Using MACE and MACE-MPA-0, a series of runs was performed on GaInS3 (R-3) to locate the strain along [0001] under uniaxial stress at which its uniaxial stress equals 0.72 GPa within 0.20 GPa. Only the following settings can be computed: -1.5, -0.75, +0.75 and +1.5 %.

A first calculation at −1.5 % gives a value of −1.52 GPa.

So far the value is too low. It is known that more stretching needs more tensile stress. The search therefore continues with −0.75 %, and the result is −0.76 GPa.

According to a straight line through the last two values, the target should be met at roughly +0.71 %. The run at +0.75 %, the nearest setting available, gives 0.75 GPa.

The result is within the tolerance, so no further runs are needed. The search required three runs in total.